**What biaxial strain in the (001) plane brings AlGaInN3 (Imm2) to the wanted density**

At which biaxial strain in the (001) plane does the density of AlGaInN3 (Imm2) reach 5.69 g/cm³, within 0.01 g/cm³? Calculations with PBEsol in VASP answer this. Runs are possible at 0, +1.2, +2.4 and +3.6 % and at no other setting.

We start at 0 %. The result is 5.71 g/cm³. It is known that stretching a crystal usually lowers its density. Since the value so far is too high, this points the search toward +1.2 %, and that setting gives 5.65 g/cm³. Between the neighbouring settings 0 % and +1.2 % the result passes the target of 5.69 g/cm³, but neither of them lands within the tolerance. Of the two, 0 % comes closest, giving 5.71 g/cm³. Drawing a straight line between the two results, the target would be reached at about +0.4 %.